Here the biaxial strain in the (111) plane is varied until the mean nearest-neighbour distance of HgSe (zinc blende) lies within 0.0020 Å of 2.6393 Å. Every run uses r2SCAN+rVV10 and the program VASP. The calculations can be carried out only at the following settings: -2.4, -1.2, 0, +1.2 and +2.4 %.

At -1.2 % the calculation gives 2.6542 Å. Our value is too high at this stage. Since stretching a crystal usually moves its atoms apart, the next setting to try is -2.4 %, and it gives 2.6383 Å. This is within the tolerance, so the search stops here. To hit 2.6393 Å exactly, interpolation between the runs points to a setting of about -2.32 %.